Runs with WC in FLEUR are used to find the strain along [001] under uniaxial stress that brings the minimum direct gap of GeO2 (rutile) to 1.75 eV, within 0.02 eV. Relaxation of the structures was done separately, with PBEsol. Calculations are available only at -3, -2, -1 and 0 %.

Starting at 0 %, the value is 1.45 eV. Too low at the end of the range: the first run leaves only one side to search. Running −2 % next gives 1.66 eV. The last two runs, joined by a straight line, point to about −2.9 %. At −3 %, the nearest available setting, the value is 1.76 eV. That is close enough to 1.75 eV. The search needed three runs in all.